For IrSn (NiAs type), which biaxial strain in the (0001) plane gives a basal-plane product of resistivity and mean free path of 9.946 ×10⁻¹⁶ Ω m², within 0.020 ×10⁻¹⁶ Ω m²? Each run is a PBEsol calculation in the unnamed plane-wave code. The calculations can be done at -1.6, -0.8, 0, +0.8 and +1.6 % and at no other setting.

At +0.8 %, the first run gives 9.858 ×10⁻¹⁶ Ω m². The result is below the target. To find the direction, a second run is made at -0.8 %. Result: 9.663 ×10⁻¹⁶ Ω m².

From the last two runs, a straight line puts the target at about +1.52 %. At +1.6 % the value is 9.937 ×10⁻¹⁶ Ω m². The tolerance is met. The search stops here.

For reference, all runs are shown below in order of execution.

```
strain (%),basal-plane product of resistivity and mean free path (×10⁻¹⁶ Ω m²)
0.8,9.858
-0.8,9.663
1.6,9.937
```